**Finding the biaxial strain in the (001) plane that gives Zn2CuSnO4 (C2/m) a target in-plane stress**

Goal: an in-plane stress of 1.81 GPa (tolerance 0.20 GPa) for Zn2CuSnO4 (C2/m), by adjusting the biaxial strain in the (001) plane. Method: PET-OMat-S in UPET. In this setup, runs are possible only at -1.5, -0.75, +0.75 and +1.5 %.

At +0.75 %, the first result was 0.98 GPa. The value so far is too low. Since more stretching needs more tensile stress, I moved to +1.5 %, which gave 1.84 GPa.

The result lies within the tolerance of the target, so no further runs are needed. By interpolation between the runs, the value would equal 1.81 GPa at about +1.474 %.